Question: which of 8 crystals of space group Fm-3m that contain oxygen has an isotopically pure lattice thermal conductivity at 300 K of 5.0 W/(m K), within 0.1 W/(m K)? We calculate the isotopically pure lattice thermal conductivity at 300 K one candidate at a time, using r2SCAN in the unnamed code. Known values of mean atomic mass for the candidates:

| candidate | mean atomic mass (u) |
|---|---|
| Ba2TaAlO6 | 57.9 |
| Sr6HfO8 | 55.5 |
| Ba2HfTiO6 | 59.7 |
| Sr6ZrO8 | 49.7 |
| Ba2ScTaO6 | 59.7 |
| Sr6SnO8 | 51.5 |
| Sr6TiO8 | 46.8 |
| Ba2TiSnO6 | 53.7 |

For crystals of space group Fm-3m that contain oxygen, earlier results link mean atomic mass and isotopically pure lattice thermal conductivity at 300 K. A higher mean atomic mass usually means a higher isotopically pure lattice thermal conductivity at 300 K. The choice follows that link. Candidate 1 is Ba2ScTaO6. It gives 7.5 W/(m K). The result is above the target. The next candidate should have a lower mean atomic mass. We take Ba2TiSnO6, whose mean atomic mass is 53.7 u, and get 8.1 W/(m K). The rule of thumb fails for Ba2TiSnO6. Its result moved away from the target, so the mean atomic mass is not the whole story. Since the value is too high, we look for a lower mean atomic mass. Sr6TiO8 has 46.8 u. It gives 4.2 W/(m K). A straight line through the last two points hits the target near a mean atomic mass of 48.2 u. The best remaining match is Sr6ZrO8, at 49.7 u. Its result is 5.0 W/(m K). This is the crystal the search was after. It took four runs to find it.